Which of the crystals that contain sodium has the wanted density

Which of 13 crystals that contain sodium has a density of 2.4 g/cm³, within 0.2 g/cm³? We calculate the density for one candidate at a time, using PET-OMat-S in UPET.

Each candidate comes with a known mean atomic mass, as listed here.

<table>
<tr><th>candidate</th><th>structure</th><th>mean atomic mass (u)</th></tr>
<tr><td>NaLiNi2O4</td><td>C2/m</td><td>26.41</td></tr>
<tr><td>NaNi4Sb12</td><td>Im-3</td><td>101.11</td></tr>
<tr><td>Na4Au2SbAs</td><td>Amm2</td><td>85.32</td></tr>
<tr><td>Na3VO4</td><td>I-42m</td><td>22.99</td></tr>
<tr><td>Na2LiBr2Cl</td><td>P3m1</td><td>41.36</td></tr>
<tr><td>NaAu</td><td>CsCl type</td><td>109.98</td></tr>
<tr><td>NaCu4S3</td><td>P4/mmm</td><td>46.67</td></tr>
<tr><td>NaLiBi2Te4</td><td>I-4m2</td><td>119.79</td></tr>
<tr><td>NaYS2</td><td>R-3m</td><td>44.00</td></tr>
<tr><td>NaYCo4O8</td><td>F-43m</td><td>33.97</td></tr>
<tr><td>NaAgSe</td><td>P4/nmm</td><td>69.94</td></tr>
<tr><td>Na2LiS3</td><td>Amm2</td><td>24.85</td></tr>
<tr><td>NaLi3H4</td><td>Pmmm</td><td>5.98</td></tr>
</table>

For crystals that contain sodium, earlier results suggest a pattern. Where the mean atomic mass is higher, the density is mostly higher as well. We let this guide the search.

We begin with NaAgSe. Its density comes out as 5.2 g/cm³. Too high. To bring the value down, we move to a lower mean atomic mass. The next candidate is Na3VO4 with 22.99 u, and it gives 2.5 g/cm³. That is close enough to 2.4 g/cm³, and the search ends with this crystal.